Screening of elemental crystals for a target value of elastic constant C12

The aim is to identify which of 9 elemental crystals has an elastic constant C12 of 225.30 GPa, within 9.00 GPa. The elastic constant C12 is calculated for one candidate at a time with PET-OMAD-S in UPET 0.3.1. The volume per atom of each candidate is known from earlier calculations and is listed below.

```
candidate,volume per atom (Å³)
K (bcc),70.58
Sb (bcc),25.94
Tc (fcc),14.08
Ag (hcp),16.64
In (Pm-3m),27.40
Si (I4_1/amd),15.04
Zr (hcp),22.46
K (fcc),71.05
Ta (hcp),18.15
```

The choice of candidates is guided by earlier results for elemental crystals, in which a larger volume per atom mostly goes with a lower elastic constant C12.

A first calculation for Zr gave an elastic constant C12 of 66.40 GPa. To bring the value up, the next pick had a smaller volume per atom. It was Si, whose volume per atom was 15.04 Å³, and the result was 118.84 GPa. Being below the target, the result points to a smaller volume per atom. For Tc (volume per atom 14.08 Å³), the calculation gave 224.96 GPa. The value falls within the tolerance, so the search was stopped at this crystal.